Search over biaxial strain in the (001) plane for a target volume per atom of MgO (rock salt)

Goal: a volume per atom of 9.73 Å³ (tolerance 0.02 Å³) for MgO (rock salt), by adjusting the biaxial strain in the (001) plane. Method: PBE in Quantum ESPRESSO. Only the settings -1.6, -0.8, 0, +0.8 and +1.6 % are open to me for calculations.

The first run, at 0 %, gave 9.64 Å³. At this point the result is too low. I know that stretching a crystal usually gives it more volume, so the next setting to try is +1.6 %. It gave 9.84 Å³. From a straight line through the last two runs I expected the target near +0.72 %. The run at +0.8 %, the nearest setting, gave 9.74 Å³. At +0.8 % I obtained 9.74 Å³, which meets the target. In total I needed three runs.